For MgSiN2 (I-42d), the biaxial strain in the (001) plane that gives a minimum optical phonon frequency of 264.8 cm⁻¹, within 1.0 cm⁻¹, is sought with PBE calculations in VASP 6.6.1. Runs can be made at 0, +0.75, +1.5 and +2.25 % and at no other settings.

Run one: 0 %, with 290.6 cm⁻¹. The first run used the extreme setting and gave a value that is too high, so only settings on one side remain. The next is +1.5 %, which gives 273.8 cm⁻¹. A linear estimate from the last two runs puts the target near +2.30 %. The closest setting, +2.25 %, yields 264.7 cm⁻¹. That is close enough to 264.8 cm⁻¹, within tolerance, so no further run is made.